This section concerns the biaxial strain in the (100) plane needed for the in-plane stress of TaNbO5 (Pmm2) to reach -6.741 GPa, within a tolerance of 0.600 GPa. I ran PBE calculations in VASP at successive settings. Calculations can be carried out only at the following settings: -2, -1, +1 and +2 %.

I started the search at +2 %, which gave 4.841 GPa. The value obtained so far was too high. Since more stretching needs more tensile stress, I chose -1 % as the next setting, which gave -3.146 GPa.

A straight line through the last two runs reaches the target at about -2.4 %. The nearest available setting is -2 %, which gave -6.797 GPa. This lies within the tolerance around the target of -6.741 GPa, so I ended the search after three runs.

For reference, I give every run in the following table, in the order in which it was performed.

```
strain (%)  in-plane stress (GPa)
2                           4.841
-1                         -3.146
-2                         -6.797
```